**Matching a required maximum zone-centre phonon frequency without LO shift within a set of crystals of three elements**

Calculations with PET-MAD-S 1.6 in UPET were run on one candidate at a time to find which of 12 crystals of three elements had a maximum zone-centre phonon frequency without LO shift of 172.9 cm⁻¹, within 20.0 cm⁻¹. The table below gives the known mean atomic mass of each candidate.

| candidate | mean atomic mass (u) |
|---|---|
| GaAgAu2 (F-43m) | 142.88 |
| ZrHfN2 (R3m) | 74.43 |
| HfNbAl6 (C2/m) | 54.16 |
| CuAsF4 (Cmmm) | 35.74 |
| HfTiSi (P6_3/mmc) | 84.81 |
| ZnPb2Te3 (I-4m2) | 143.76 |
| ZnSiBi2 (P3m1) | 127.86 |
| HfMoO5 (Cm) | 50.63 |
| Al5As3P2 (Imm2) | 42.16 |
| SiSn2Pb5 (P3m1) | 162.69 |
| Al4As3F3 (Cm) | 38.97 |
| Pd2TeSe (P-6m2) | 104.85 |

Earlier results for crystals of three elements showed that those with a higher mean atomic mass mostly had a lower maximum zone-centre phonon frequency without LO shift. This guided the choice of candidates.

1. The search began with HfTiSi, whose maximum zone-centre phonon frequency without LO shift came out as 322.7 cm⁻¹.
2. Being too high, the value called for a crystal with a higher mean atomic mass. Pd2TeSe, at 104.85 u, was chosen and gave 164.6 cm⁻¹.

With a result within the tolerance around the target of 172.9 cm⁻¹, this crystal was taken as the match after two runs.